Among 8 crystals that contain selenium, we looked for a crystal with an effective electron mass of 0.313 mₑ, within 0.010 mₑ. Each candidate was calculated separately with PBE+U in VASP 6.6.1. The crystal structures had been relaxed beforehand with PBEsol.

For each candidate, the minimum direct gap was available from previous calculations. These values are listed here.

| candidate | minimum direct gap (eV) |
|---|---|
| MgPbSeS (P3m1) | 1.80 |
| Cd2SeSO8 (Amm2) | 2.60 |
| ZnBe3Se2S2 (R3m) | 2.91 |
| Mg2SeSO8 (Amm2) | 3.72 |
| ZnPbSeS (P3m1) | 1.48 |
| Zn2Pb2TeSe3 (Pm) | 1.11 |
| Zn2Cd2TeSe3 (Pm) | 0.91 |
| HgPbSeS (P3m1) | 0.51 |

Previous results for crystals that contain selenium pointed to a larger effective electron mass in those with a larger minimum direct gap, and this served as the guide for the search.

The first candidate was MgPbSeS, whose effective electron mass came out at 0.430 mₑ. The result was above the target, and we moved to a smaller minimum direct gap with Zn2Pb2TeSe3 (1.11 eV), which gave 0.229 mₑ. A linear estimate based on the last two results gave a minimum direct gap of about 1.40 eV. ZnPbSeS, with 1.48 eV, came nearest of the candidates left and gave 0.378 mₑ. The search was closed after three runs without a result. Judging by the computed values and the rule used to choose candidates, the wanted minimum direct gap lay between 1.11 eV and 1.48 eV. None of the untried candidates had a minimum direct gap in that interval. ZnPbSeS's value of 0.378 mₑ was the closest one reached.